Choosing among crystals of space group P3m1 to match a set elastic constant C12

The question here is which of 15 crystals of space group P3m1 has an elastic constant C12 of 131.8 GPa, to within 5.0 GPa. We calculate the elastic constant C12 for one candidate at a time with PET-OMAD-S in UPET 0.3.1. Earlier calculations provide the mean nearest-neighbour distance for every candidate, shown here.

```
candidate	mean nearest-neighbour distance (Å)
NbWC	2.136
LuAlP2	2.431
Ga2In2Sb3P	2.589
AlB5N6	1.575
HfTi2Mo3N6	2.151
SiSn7	2.735
ZrVWC3	2.155
AlInSbN	2.157
MgBeCdS3	2.284
CaZn2BiAs	2.677
Nb2WCN2	2.187
Al2GaN3	1.902
AlGa2SbP2	2.397
Si2Sn3Pb3	2.746
InAg4Au2Sn	2.869
```

Previous results for crystals of space group P3m1 point to a trend: a larger mean nearest-neighbour distance mostly comes with a lower elastic constant C12. The search follows this trend. The search begins with Ga2In2Sb3P, giving 37.0 GPa. Too low, then, so we look for a smaller mean nearest-neighbour distance and pick Al2GaN3 (1.902 Å). The result is 117.4 GPa. This is below the target, so we move to a crystal with a smaller mean nearest-neighbour distance, namely AlB5N6 (1.575 Å), which gives 150.4 GPa. The results gathered so far, together with the search rule, narrow the mean nearest-neighbour distance of the wanted crystal to between 1.575 Å and 1.902 Å. As there are no untried candidates in that range, the search ends here. The closest we got was Al2GaN3's value of 117.4 GPa.